# Finding the biaxial strain in the (001) plane that gives CsSnBr3 (cubic perovskite) its target mean nearest-neighbour distance

At which biaxial strain in the (001) plane does the mean nearest-neighbour distance of CsSnBr3 (cubic perovskite) hit 3.147 Å, within 0.001 Å? We find out by running PBEsol calculations in GPAW. Keep in mind that the calculations can only be done at 0, +0.8, +1.6 and +2.4 %.

We start at +0.8 % and get 3.138 Å. So far the result is too low. We know that stretching a crystal usually moves its atoms apart, so that points to +1.6 % as the next setting. It gives 3.147 Å. The search ends here, since this is within the tolerance. Total: two runs.